Which of these 11 crystals that contain strontium reaches a mean nearest-neighbour distance of 2.1730 Å? A miss of up to 0.0200 Å is allowed. We compute the mean nearest-neighbour distance of one candidate after another, using PBEsol in CP2K.

The known values of mean atomic mass for the candidates are as follows.

\begin{tabular}{lr}
\hline
candidate & mean atomic mass (u) \\
\hline
SrSnO3 (Imma) & 51 \\
Sr4HfNb3O12 (P-1) & 50 \\
SrHfCO (P3m1) & 74 \\
Sr2TiPbO6 (P4mm) & 53 \\
SrCaTiPtO6 (I-4) & 47 \\
Sr3Tc2O8 (R-3m) & 45 \\
BaSrO2 (P4/mmm) & 64 \\
Sr3CdSiGe4 (Cm) & 77 \\
Sr2ScTaO6 (P4/mmm) & 50 \\
Ba2SrTi3O9 (P3m1) & 43 \\
SrPd2P2 (I4/mmm) & 72 \\
\hline
\end{tabular}

In crystals that contain strontium, mean atomic mass and mean nearest-neighbour distance mostly move together. Those with a higher mean atomic mass tend to have a larger mean nearest-neighbour distance. We choose with this in mind.

1. Ba2SrTi3O9 comes first. Its mean nearest-neighbour distance is 2.0652 Å.
2. The result is below the target. We move to SrCaTiPtO6, with a higher mean atomic mass of 47 u. Its result is 2.0615 Å.
3. The result for SrCaTiPtO6 moved away from the target, against the rule of thumb. So the mean atomic mass is not all that counts. We carry on. A higher mean atomic mass should bring the value up. So we try SrSnO3, at 51 u. The result is 2.1686 Å.

That is the crystal we wanted. It took three runs.